Search over biaxial strain in the (0001) plane for ZnS (P6_3mc): the in-plane stress should come to 1.2 GPa within 0.2 GPa. Calculations: PET-MAD-S 1.6+D3(BJ), UPET. Only the settings -1.6, -0.8, +0.8 and +1.6 % are open for runs.

First run at +1.6 %: 2.4 GPa.

So far the result is too high. Because more stretching needs more tensile stress, the search moves to +0.8 %. The result there is 1.2 GPa.

That is near enough to 1.2 GPa, so the search ends after two runs.